### Selection from crystals that contain indium by band gap

The band gap was to come to 1.83 eV, within 0.07 eV, for one of 10 crystals that contain indium. The candidates were calculated singly with PBE+D3 in VASP 6.6.1. Relaxation of the structures had been done with PBE, ahead of the calculations listed here. The candidates, with their mean atomic mass as already known:

```
candidate           mean atomic mass (u)
LiInSe2 (Pna2_1)                    69.9
GaIn3As2P2 (R3m)                    78.2
In5AsP4 (I-4m2)                     77.3
Ca2In2O5 (Ima2)                     43.3
InTlP2 (R3m)                        95.3
GaInSbAs (P3m1)                     95.3
AlGa3In2N6 (Pm)                     45.8
Ga3InO6 (R-3)                       42.0
Ga3In3SbAs5 (Cm)                    87.5
InSb (zinc blende)                 118.3
```

The candidates were ordered using earlier results for crystals that contain indium: in those, a higher mean atomic mass mostly meant a smaller band gap.

The calculation for InTlP2, taken first, gave 0.00 eV.

Being too low, the result pointed to a lower mean atomic mass. Ga3InO6 (42.0 u) was calculated next and gave 1.84 eV.

That result was within the tolerance, and the search among the crystals ended with this one.